Which number of layers brings the electron affinity of SnS2 (P6_3mc) to 5.040 eV, within 0.008 eV, can be answered with HSE06 calculations in VASP, and that is what was done here. Before these calculations, all structures had been relaxed with r2SCAN+D3(BJ). The calculations can only be done at 1, 2, 3 and 4 layers, not at values in between.

The first run, at 4 layers, gives 5.072 eV. The first run used the setting at the very end of the range, and its result was too high, so the search continued with the settings on the only side left, beginning with 2 layers. It gave 5.001 eV. The target lies between the results at 2 layers and 4 layers, so the next run is at 3 layers, in between, and it gives 5.045 eV. That falls within the tolerance, so no further runs are needed.

For reference, here are all the runs described above, in the order I made them:

<table>
<tr><th>layers</th><th>electron affinity (eV)</th></tr>
<tr><td>4</td><td>5.072</td></tr>
<tr><td>2</td><td>5.001</td></tr>
<tr><td>3</td><td>5.045</td></tr>
</table>